# Pressure required for a target minimum direct gap in MgO (rock salt)

The pressure at which MgO (rock salt) has a minimum direct gap of 8.4 eV (tolerance 0.1 eV) is determined from a series of G0W0@PBE calculations with ABINIT 10.8.3. The crystal structures were relaxed beforehand with PBEsol. Calculations are available only at 0, 5, 10 and 20 GPa.

At 0 GPa, the calculation yields 7.2 eV. Run 1 was placed at a boundary setting and returned a value below the target. All remaining candidates lie on one side of it. The next run, at 5 GPa, returned 7.5 eV.

The straight line through the previous two results meets the target at roughly 20.0 GPa, so the next run is at 20 GPa, the closest setting available. It gives 8.4 eV. This is within the tolerance of the target, and the search ends.